## Determination of the biaxial strain in the (001) plane required for a target strain normal to the plane in Mo4Te7S (Cm)

The strain normal to the plane of Mo4Te7S (Cm) was calculated with VASP at the rev-vdW-DF2 level for several values of the biaxial strain in the (001) plane, until a value of −0.601 % was reached within 0.100 %. The search is limited to the values -3, -1.5, +1.5 and +3 %, at which calculations can be performed.

A first run at −1.5 % gave 0.557 %. The value obtained so far was too high. Since a crystal that is stretched in a plane usually gets thinner across it, the search moved to +1.5 %, which gave −0.574 %. The target of −0.601 % is thus met within the tolerance, and the search was concluded after two runs.